This section determines, by calculation with PBEsol in VASP, the strain along [0001] under uniaxial stress that gives Lu4Ag2AuIr (R-3m) a volume per atom of 20.046 Å³ to within 0.010 Å³. At settings other than -3.6, -2.4, -1.2 and 0 %, no runs could be done.

A first run is made at 0 %. It gives 20.244 Å³. It is known that stretching a crystal usually gives it more volume. With the current value too high, the search therefore moves to −2.4 %, where the result is 20.048 Å³. The deviation from the target is now within the tolerance, and the search is concluded.